Biaxial strain in the (001) plane required for a target volume per atom in WSiO5 (Pm)

Calculations with PBEsol in VASP determine the biaxial strain in the (001) plane at which the volume per atom of WSiO5 (Pm) comes to 13.65 Å³, within 0.02 Å³. Runs are available only at 0, +0.5, +1 and +1.5 %.

The run at +1 % comes first and gives 13.76 Å³. So far the value was too high. The next setting, 0 %, lies on the side indicated by the fact that stretching a crystal usually gives it more volume. Its result was 13.53 Å³. A straight line through the last two runs reaches the target at about +0.52 %. The nearest available setting, +0.5 %, gives 13.64 Å³. This lies within the tolerance of the target, so the search ends.